Determination of the strain along [100] under uniaxial stress at which W2MoSi6 (C2/m) attains a target density

The strain along [100] under uniaxial stress at which the density of W2MoSi6 (C2/m) reaches 8.586 g/cm³, within 0.008 g/cm³, was sought by calculations at the PET-OMat-S level with UPET. Only the settings -1.5, -0.75, 0, +0.75 and +1.5 % can be used for the runs.

Initially, 0 % was used, and 8.549 g/cm³ was obtained. So far the result is too low. It is known that stretching a crystal usually lowers its density. Accordingly, -1.5 % is chosen as the next setting, and 8.624 g/cm³ is obtained.

The last two results, joined by a straight line, place the target at about -0.74 %. At -0.75 %, the nearest setting available, 8.587 g/cm³ was obtained. The tolerance is met, and the search is concluded with three runs in total.